Pressure as a handle on the mean nearest-neighbour distance of ZrTiPb2O6 (P4/mmm)

At which pressure does the mean nearest-neighbour distance of ZrTiPb2O6 (P4/mmm) come to 2.1327 Å, within 0.0020 Å? Calculations with r2SCAN+rVV10 in VASP 6.6.1 answer this. For this exercise, the available settings are limited to 0, 3, 6, 9 and 12 GPa.

We start at 9 GPa and obtain 2.1153 Å. So far the result is too low, and it is known that pressure usually brings the atoms closer together. The search therefore continues with 3 GPa and obtains 2.1339 Å.

Since this is within the tolerance, no further runs are needed. In total the search took two runs. For exactly 2.1327 Å, interpolation between the runs gives a setting of about 3.39 GPa.